### Screening sheets that contain bromine for a target maximum atomic spin moment

Goal: a maximum atomic spin moment of 1.51 μB, within 0.10 μB, among 11 sheets that contain bromine. One candidate per run, calculated with PBEsol in the unnamed plane-wave code. From earlier calculations, the candidates have the following values of density of states near the Fermi level:

```
candidate  DOS within 0.2 eV of the Fermi level (states/eV per atom)
CrNiS2Br2                                                       0.44
VPd5Br2                                                         0.81
CrCoS2Br2                                                       0.22
VBrO                                                            0.78
VBiSb2Br2                                                       0.61
MnCrS2Br2                                                       0.43
ZnFePBr                                                         0.50
FeBrCl                                                          0.77
CoPd5Br2                                                        1.20
MnFePBr                                                         0.63
CdFePBr                                                         0.46
```

Earlier results for sheets that contain bromine indicate that those with a higher density of states near the Fermi level mostly have a smaller maximum atomic spin moment, and the search uses this.

Run 1: CrCoS2Br2, giving 2.51 μB.

Since the value is too high, the next candidate is ZnFePBr, whose density of states near the Fermi level is higher (0.50 states/eV per atom). Result: 2.43 μB.

Next, with a higher density of states near the Fermi level: VBrO (0.78 states/eV per atom), giving 1.47 μB.

With this crystal the target 1.51 μB is met, and the search ends after three runs.